The question is at which share of Ni replaced by Zn the net spin moment per atom of TiNi4SiO8 (F-43m) reaches 0.291 μB, within 0.020 μB. It is answered by PBEsol calculations in the unnamed code. The runs are restricted to 0, 25, 50 and 75 %.

The search is started at 0 %, where 0.571 μB results. Too high a value was returned by the first run, made at an extreme setting. This left settings on a single side, of which 50 % was taken next. It gave 0.286 μB.

With this, the target of 0.291 μB is met within the tolerance, and the search is ended. Between the runs, interpolation gives about 49.1 % for exactly 0.291 μB.